### A search among crystals that contain tantalum for a chosen formation energy

Which of 11 crystals that contain tantalum has a formation energy of -2.373 eV/atom, within 0.070 eV/atom? The formation energy is calculated for one candidate at a time, with PBEsol in CP2K.

The mean atomic mass of each candidate is already known:

```
candidate,structure,mean atomic mass (u)
Y2TaN3O,Immm,59.54
TaNbPC,P-6m2,79.21
Ta2Au2P3Cl3,Amm2,95.51
Ta3Co3SiGe2,P-6,99.22
Ta3NbN4,Imm2,86.47
Ta2VSi6,C222,64.59
ZrTaNb2N4,R-3m,64.25
TaNbN2,Fdd2,75.47
TaAl6W,Cmmm,65.84
TaCo4Mo,F-43m,85.44
LiTa2HO6,R3,46.58
```

Earlier results for crystals that contain tantalum show a trend. Those with a higher mean atomic mass mostly have a higher formation energy. This guides the choice.

Candidate one is ZrTaNb2N4. Its calculated formation energy is -1.445 eV/atom. The value is above the target. Next is LiTa2HO6, with a lower mean atomic mass of 46.58 u. It gives -2.371 eV/atom. The result matches -2.373 eV/atom within the tolerance. The search among the crystals stops here.